Among 12 crystals that contain aluminium, which one reaches a transverse speed of sound of 2.3 km/s, within 0.1 km/s? Candidates are calculated one by one with PET-OMat-S in UPET. Here is the mean nearest-neighbour distance for each candidate, taken from earlier calculations:

| candidate | mean nearest-neighbour distance (Å) |
|---|---|
| Al3CoPtRh (Immm) | 2.543 |
| Mg3AlSi8 (R-3m) | 2.520 |
| Al2Ga4As3P3 (P1) | 2.409 |
| AlIn3N4 (Pm) | 2.039 |
| Al2In4Sb3As3 (Cm) | 2.661 |
| AlGaBiP (Ima2) | 2.500 |
| VAl2BiO6 (R3) | 1.955 |
| Al2In3Sb2As3 (R3m) | 2.635 |
| Ti4AlPbC2 (P-6m2) | 2.342 |
| AlIn5Sb6 (Cm) | 2.813 |
| Al2In4As3P3 (Cm) | 2.521 |
| Al3BAs2P2 (Fmm2) | 2.193 |

Earlier results for crystals that contain aluminium show that those with a larger mean nearest-neighbour distance mostly have a lower transverse speed of sound, which helps guide the choice.

A first run on Al2In4As3P3 yields 2.7 km/s.

To bring the value down, Al2In4Sb3As3 is next, as its mean nearest-neighbour distance is larger (2.661 Å). The result is 2.1 km/s.

From a linear estimate, the target should be near a mean nearest-neighbour distance of 2.614 Å. Among the remaining crystals, Al2In3Sb2As3 (2.635 Å) is closest and gives 2.3 km/s.

Close enough: this is the crystal that was wanted.